The aim was to find, among 10 films that contain silver, one whose work function is 4.613 eV to within 0.080 eV, calculating candidates one after another with r2SCAN in VASP. The table below lists the mean nearest-neighbour distance of each candidate, as known from earlier calculations.

| candidate | crystal structure | film | mean nearest-neighbour distance (Å) |
|---|---|---|---|
| BaAgF6(11-20) | R-3m | 3.8 Å | 2.075 |
| Ag2O(11-20) | CdI2 type | 6.2 Å | 2.234 |
| Ag2PdSn(100) | Pmmn | 9.4 Å | 2.783 |
| CdAg(110) | CsCl type | 9.4 Å | 2.912 |
| MgAl2AgAu2(10-10) | P-3m1 | 3.9 Å | 2.592 |
| MgAg3(111) | Cu3Au type | 7.1 Å | 2.906 |
| AgAu2(0001) | CdI2 type | 21.1 Å | 2.893 |
| Ag3O4(010) | P2_1/c | 9.2 Å | 2.012 |
| AgW2(001) | Fmmm | 20.8 Å | 2.714 |
| AlAg3(100) | Pmmn | 6.9 Å | 2.825 |

For films that contain silver, earlier results show a smaller work function mostly where the mean nearest-neighbour distance is larger, so this trend guides the search. A first calculation for CdAg(110) yields a work function of 4.337 eV. The result is under the target, so the next choice was Ag2PdSn(100), with its smaller mean nearest-neighbour distance of 2.783 Å. It gives 4.629 eV. This is within the tolerance, so the crystal sought has been found after two runs.